The search runs over 10 films that contain zinc. The target surface energy is 1.14 J/m², within 0.04 J/m². One candidate at a time gets a SevenNet-0 calculation in SevenNet.

First, the known values. Earlier calculations give each candidate's mean nearest-neighbour distance, as listed here.

| candidate | crystal structure | film | mean nearest-neighbour distance (Å) |
|---|---|---|---|
| Mg2ZnCdO4(11-20) | R-3m | 7.7 Å | 2.10 |
| Na2ZnSnO4(010) | C2/m | 7.9 Å | 2.11 |
| Zn2BeSe2S(11-20) | P3m1 | 5.7 Å | 2.26 |
| ScZnInO4(11-20) | R3m | 8.5 Å | 2.01 |
| ZnCuSe2(11-20) | R3m | 5.9 Å | 2.40 |
| Zn3CdHgS5(11-20) | R3m | 7.8 Å | 2.37 |
| MgZn3S4(100) | Pmn2_1 | 9.6 Å | 2.33 |
| MgZnCdO3(11-20) | P3m1 | 6.3 Å | 2.00 |
| Zn3Hg2Se5(100) | Imm2 | 6.2 Å | 2.49 |
| ZnCdSe2(010) | Cm | 4.1 Å | 2.46 |

For films that contain zinc, a larger mean nearest-neighbour distance mostly goes with a lower surface energy. That is what earlier results show. So it guides which candidate we pick.

The first candidate is Mg2ZnCdO4(11-20). Its surface energy comes out at 1.54 J/m². Above target. We go to Zn2BeSe2S(11-20), with its larger mean nearest-neighbour distance of 2.26 Å, and get 0.24 J/m². The last two results define a straight line. That line reaches the target near a mean nearest-neighbour distance of 2.15 Å. So we take Na2ZnSnO4(010), at 2.11 Å, and get 1.12 J/m². That is close enough to the target. This crystal is the one, and it took three runs to find.